Search for the biaxial strain in the (001) plane that yields a specified density in Ba2ZrTiO6 (P4/mmm)

For Ba2ZrTiO6 (P4/mmm), the biaxial strain in the (001) plane is sought at which a density of 6.069 g/cm³ is obtained, with a tolerance of 0.009 g/cm³. All runs were carried out with PBE in Quantum ESPRESSO. Runs can be carried out at -2.25, -1.5, -0.75 and 0 % and at no other settings.

Starting at 0 %, the calculation yields 6.009 g/cm³. It is known that stretching a crystal usually lowers its density. With the value so far too low, -0.75 % was therefore calculated next, giving 6.071 g/cm³. This result meets the target within the tolerance. The search was accordingly concluded, two runs having been made in all. An interpolation between the runs places the exact value of 6.069 g/cm³ at about -0.726 %.